Among 15 crystals that contain sodium, I look for one with a shear modulus of 29 GPa, within 1 GPa, calculating one candidate at a time with PET-MAD-S 1.6+D3(BJ) in UPET 0.3.1. The table below lists the formation energy of each candidate from earlier calculations.

| candidate | formation energy (eV/atom) |
|---|---|
| NaGaTeS (R3m) | -0.871 |
| NaBiS2 (Cmmm) | -0.974 |
| NaAgSe (P4/nmm) | -0.666 |
| NaBiF4 (R-3m) | -2.743 |
| NaLi2F3 (Immm) | -3.117 |
| Na8Se3S (Pm-3m) | -1.310 |
| NaLiSe (P4/nmm) | -1.355 |
| NaCdF3 (cubic perovskite) | -2.505 |
| Na3LiH4 (Pm-3m) | -0.298 |
| NaYF4 (R-3m) | -4.000 |
| NaIn2AgS4 (C2/m) | -0.874 |
| NaSbF4 (R-3m) | -2.590 |
| Na2LiF3 (Immm) | -3.047 |
| Na4SeS (Pmmn) | -1.324 |
| NaAgCl2 (P4/mmm) | -1.422 |

The choice follows a trend from earlier results for crystals that contain sodium: a higher formation energy mostly comes with a lower shear modulus.

1. First comes NaAgSe. Its shear modulus is 13 GPa.
2. Too low, so I move to a lower formation energy. NaCdF3 has -2.505 eV/atom and comes out at 22 GPa.
3. From the last two results, a straight line gives about -3.935 eV/atom for the formation energy. I take NaYF4 (-4.000 eV/atom), the nearest candidate left, and get 38 GPa.
4. A linear estimate places the target at a formation energy near -3.159 eV/atom. Among the remaining crystals, NaLi2F3 with -3.117 eV/atom is closest. It gives 41 GPa.
5. The value for NaLi2F3 moves away from the target, which shows that the formation energy is not the whole story. Since the result lies above the target, I pick NaSbF4, whose formation energy is higher at -2.590 eV/atom. It gives 30 GPa.

This lies within the tolerance, so the search ends with this crystal after five runs.